The question is at which biaxial strain in the (0001) plane the mean nearest-neighbour distance of ZnCdSeS (P3m1) reaches 2.4287 Å, within 0.0008 Å. I answer it with PBEsol calculations in SIESTA. I can run the calculation at -1, -0.5, 0, +0.5 and +1 % and at no other setting.

At -0.5 % the result is 2.4171 Å. It is known that stretching a crystal usually moves its atoms apart. The value I have is too low, so I stepped to +0.5 % on the appropriate side and obtained 2.4248 Å.

A linear estimate from the last two points puts the target near +1.01 %. I ran the closest setting, +1 %, and got 2.4290 Å. This is close enough to the target of 2.4287 Å, and the search ends after three runs.